The question is which pressure gives ZnSnTe2 (R-3m) a change in volume per atom of −1.758 %, within a tolerance of 0.200 %. Each step is a calculation with PBEsol, carried out in VASP. Because runs can only be performed at 1, 2, 3 and 4 GPa, the question comes down to choosing among these settings.

To begin with, a run at 4 GPa gives −6.229 %. Since the opening run was already at an extreme setting and fell short, the search could only move in one direction from there. It turned next to 3 GPa, which yields −4.873 %. Fitting a straight line to the last two points puts the target near 0.7 GPa. At 1 GPa, the nearest setting available, the result is −1.782 %. With that, the target of −1.758 % is met within the tolerance, and three runs turned out to be enough.